At which shear strain between [001] and [010] does the effective hole mass of Ge2SiN4 (P2_1/m) reach 1.318 mₑ, to within 0.002 mₑ? We answer this with PBE+D3 calculations in SIESTA. All calculations start from structures relaxed with PBEsol. The set of possible settings is limited to 0, +2.25, +4.5 and +6.75 %.

The first run, at 0 %, gives 1.323 mₑ.

An extreme setting was used first, and the result was too high. The remaining candidates all lie on one side of it. Next is +2.25 %, with a result of 1.317 mₑ.

This meets the target of 1.318 mₑ within the tolerance, so no further runs are needed. In total the search took two runs.

Interpolation between the runs gives about +1.87 % for exactly 1.318 mₑ.